Target: a bulk modulus of 57.4 GPa for Cd4TeSe2S (Pmm2), with a tolerance of 1.0 GPa. We vary the share of Cd replaced by Zn and calculate each case with Stillinger-Weber in LAMMPS 22 Jul 2025. Only 25, 50, 75 and 100 % are possible settings for a run here.

Starting from 100 %, we obtain 83.0 GPa. The first run used an end of the available range and gave a value above the target. Only settings on one side remain, so 75 % is run next. It gives 71.6 GPa. Fit a straight line to the last two results and the target lands at roughly 44 %. At 50 %, the nearest setting, we get 63.5 GPa. A linear estimate through the last two runs points to about 31 %. We run the nearest setting, 25 %, and obtain 57.2 GPa. That is within the tolerance, so the search stops here.

All the runs so far appear below, from first to last.

```json
[
  {"share replaced (%)": 100, "bulk modulus (GPa)": 83.0},
  {"share replaced (%)": 75, "bulk modulus (GPa)": 71.6},
  {"share replaced (%)": 50, "bulk modulus (GPa)": 63.5},
  {"share replaced (%)": 25, "bulk modulus (GPa)": 57.2}
]
```